Which of 12 crystals of space group R3 has a band gap of 0.872 eV within 0.100 eV? Candidates calculated in turn with PBE using VASP. Formation energy for each candidate, from earlier calculations:

| candidate | formation energy (eV/atom) |
|---|---|
| FeNi2AsO6 | -1.00 |
| LuSc3O6 | -3.56 |
| LiTaO3 | -2.60 |
| Cd2SiSnO6 | -1.60 |
| Ti2CoNiO6 | -2.10 |
| AlBi3O6 | -1.55 |
| Li2NbVO6 | -2.45 |
| LiNb2HO6 | -2.20 |
| Mg2Zn2Ge3SnO12 | -1.82 |
| La3ScO6 | -3.42 |
| La5AlO9 | -3.34 |
| AlFeBiAsO6 | -1.57 |

Guide for the search: in earlier results for crystals of space group R3, band gap mostly falls as formation energy rises, a higher formation energy going with a smaller band gap.

Start with La5AlO9: 3.919 eV. Above target, so higher formation energy next: AlFeBiAsO6, formation energy -1.57 eV/atom, gives 0.815 eV. This is the crystal sought. Search closed.